The aim is to find the pressure that brings the band gap of ZnSiN2 (R-3m) to 2.283 eV with a tolerance of 0.008 eV. Calculations are carried out at the PBEsol level in CP2K. The search is restricted to the discrete settings 0, 2, 4, 6 and 8 GPa.

At 0 GPa, the first run returns 2.162 eV. The starting setting lay at the end of the available range and produced a value that was too low. Only settings on one side are thus admissible, and 2 GPa, tested next, gives 2.204 eV. A linear estimate from the two latest runs gives approximately 5.8 GPa. Running at the nearest available setting, 6 GPa, yields 2.288 eV. This value meets the target within the tolerance, and no further calculations are required.